## Adjustment of pressure to reach a specified mean nearest-neighbour distance for TaAl2 (P6_222)

The pressure required for the mean nearest-neighbour distance of TaAl2 (P6_222) to reach 2.660 Å, within a tolerance of 0.003 Å, is located by a series of PBEsol runs in the unnamed plane-wave code. No settings other than 0, 4, 8, 12 and 16 GPa were available for the calculations.

The search is started at 0 GPa, where 2.705 Å is obtained.

8 GPa was tried next, because the value so far was too high and pressure usually brings the atoms closer together. It gave 2.667 Å.

The direction is confirmed but the distance is too short, so the next run is placed at 16 GPa. It results in 2.635 Å.

Since the target lies between the results at 8 GPa and 16 GPa, a run at 12 GPa is performed next, yielding 2.650 Å.

No setting meets the tolerance. The neighbouring settings 8 GPa and 12 GPa give results either side of the target of 2.660 Å, but neither lies close enough. The nearer is 8 GPa, with 2.667 Å, and a straight line between the two results reaches 2.660 Å at about 9.6 GPa.